Search among point defects in crystals that contain selenium for a crystal with a given change in volume per atom

To find a change in volume per atom of 1.808 % within 0.100 % among 13 point defects in crystals that contain selenium, candidates are calculated one at a time with r2SCAN+D3(BJ) in VASP.

From earlier calculations, the candidates have the following distances to the site's neighbours.

```
candidate	crystal structure	defect	mean distance to neighbours (Å)
GaInTeSe	R3m	14.3% Pb	2.9791
TaWTe2Se2	P3m1	S-doped, cell of 24 atoms	2.4317
TaMo3Se8	P-6m2	3.12% Bi	2.8777
Mo2TeSeS2	P3m1	Br-doped, cell of 24 atoms	2.6598
In2TeSe	P6_3mc	Si-doped, cell of 32 atoms	2.4290
TaSnSe2S2	Pm	Cl-doped, cell of 24 atoms	2.7568
ZrHf3Se8	P2/m	P-doped, cell of 24 atoms	2.5248
Bi4Se3	R-3m	Cl-doped, cell of 28 atoms	2.9391
TiSn2Se2S4	P3m1	12.5% Al	2.5066
W3MoSeS7	P3m1	14.3% Sb	2.8765
WMoSeS3	Cm	Re-doped, cell of 24 atoms	2.4144
NbW3Se6S2	P3m1	Te-doped, cell of 36 atoms	2.7049
Pt4Te3Se5	P3m1	6.67% Bi	2.7370
```

For point defects in crystals that contain selenium, earlier results indicate that the change in volume per atom is mostly larger where the distance to the site's neighbours is larger. This guides the choice.

The search begins with Pt4Te3Se5 with 6.67% Bi, with a change in volume per atom of 0.507 %.

Being too low, the result calls for a larger distance to the site's neighbours. Cl-doped Bi4Se3, with 2.9391 Å, gives 0.602 %.

The value falls short of the target, so GaInTeSe with 14.3% Pb, with a larger distance to the site's neighbours of 2.9791 Å, comes next and gives 1.868 %.

This crystal matches the target of 1.808 % within tolerance and is the one sought, found after three runs.